Tuning the lattice parameter b of GaIn5Te3Se3 (single layer) by varying the share of In replaced by Al

In this example, the share of In replaced by Al is sought at which the lattice parameter b of GaIn5Te3Se3 (single layer) reaches 12.33 Å, within 0.03 Å. The question is answered by calculations with r2SCAN in VASP. Calculations can be run only at the following settings: 0, 20, 60, 80 and 100 %.

At 60 %, the first run gives 12.02 Å.

This value is too low. From a single run it cannot be told in which direction to go, so a second run is made at 80 %. It gives 11.91 Å.

A linear estimate from the last two runs puts the target at about 4 %. Since the nearest setting that can be used is 0 %, the next run is made there. It gives 12.39 Å.

The target lies between the results at 0 % and 60 %, so the next run is made at 20 %, between the two. It gives 12.32 Å.

The target is therefore met within the tolerance, and the search ends here after four runs.

If the runs are interpolated, exactly 12.33 Å would be reached at about 17.1 %.